**Selection of a crystal by band gap from crystals of space group Pmm2**

Which of 11 crystals of space group Pmm2 has a band gap of 3.033 eV, within 0.200 eV? We calculated the band gap with r2SCAN in VASP, one candidate at a time. All structures used here were relaxed beforehand with PBE.

The mean atomic mass of each candidate is already known and is listed below.

\begin{tabular}{lr}
\hline
candidate & mean atomic mass (u) \\
\hline
Ta3NbC4 & 85 \\
Co4Cu5Pt3 & 95 \\
KLaHf2O6 & 63 \\
Li3Ag3Sn2 & 73 \\
NiCu2Pt & 95 \\
BaSrHfTiO6 & 55 \\
KTi2BiO6 & 44 \\
Zr3HfO8 & 48 \\
Al2GaInAsP3 & 51 \\
Fe3CoNi5Pd3 & 70 \\
YInSeO & 75 \\
\hline
\end{tabular}

Earlier results establish a tendency within crystals of space group Pmm2: those with a higher mean atomic mass mostly have a smaller band gap. The candidates were chosen with this in mind.

1. The search started with YInSeO, whose band gap comes out as 0.278 eV.
2. With the value below the target, the search moved to Zr3HfO8, a crystal with a lower mean atomic mass (48 u), which gives 4.672 eV.
3. Linear estimation from the two most recent results points to a mean atomic mass of about 58 u. Among the remaining crystals, BaSrHfTiO6, with 55 u, is closest and gave 2.907 eV.

This agrees with the target of 3.033 eV within the tolerance, so this crystal is the one sought, identified after three runs.